## Effect of strain along [010] under uniaxial stress on the density of LaGa2Ni (Cmmm)

The aim is to find the strain along [010] under uniaxial stress at which the density of LaGa2Ni (Cmmm) reaches 6.96 g/cm³, within 0.01 g/cm³. This is determined by calculations with PET-OMat-S in UPET 0.3.1. The admissible settings for a run are limited to 0, +1.2, +2.4 and +3.6 %.

The search begins at 0 %, where the result is 6.98 g/cm³.

At this stage the result was too high. It is known that stretching a crystal usually lowers its density. Accordingly, the search moved to +2.4 %, where the calculated value was 6.93 g/cm³.

The straight line through the two most recent points crosses the target at about +1.0 %. A run at +1.2 %, the nearest available setting, gives 6.96 g/cm³.

As this is within the tolerance of the target value, no further runs were made. The search required three runs.